Finding a crystal with a set maximum zone-centre phonon frequency without LO shift among crystals of space group P6_3mc

Among 13 crystals of space group P6_3mc, we looked for a maximum zone-centre phonon frequency without LO shift of 228.9 cm⁻¹ to within 30.0 cm⁻¹, calculating one candidate at a time with PET-OMAD-S in UPET.

Each candidate's mean nearest-neighbour distance had been calculated earlier. These values are given below.

```
candidate  mean nearest-neighbour distance (Å)
VSiC2                                   1.9033
KSnSb                                   3.0973
KZnSb                                   2.8835
Mg2Pd3O8                                1.9822
Cd4HgS5                                 2.5258
Mg2Ni3O8                                1.8779
NbInC2                                  2.0532
NaHgP                                   2.6168
TaGaC2                                  2.0214
NaSnP                                   2.7132
HgPbTe2                                 2.8937
Mg2Pt3O8                                2.0013
NbC                                     2.1149
```

Among crystals of space group P6_3mc, a larger mean nearest-neighbour distance had mostly gone with a lower maximum zone-centre phonon frequency without LO shift in earlier results, and we chose candidates accordingly.

The first candidate was Mg2Ni3O8, and its maximum zone-centre phonon frequency without LO shift came out as 722.4 cm⁻¹. This was too high, so a crystal with a larger mean nearest-neighbour distance came next: NaSnP, whose mean nearest-neighbour distance is 2.7132 Å. It gave 313.0 cm⁻¹. The last two results, on a straight line, pointed to a mean nearest-neighbour distance of about 2.8848 Å. Among those left, KZnSb (2.8835 Å) was nearest. Its result was 200.6 cm⁻¹. This was the crystal we were looking for, so the search ended after three runs.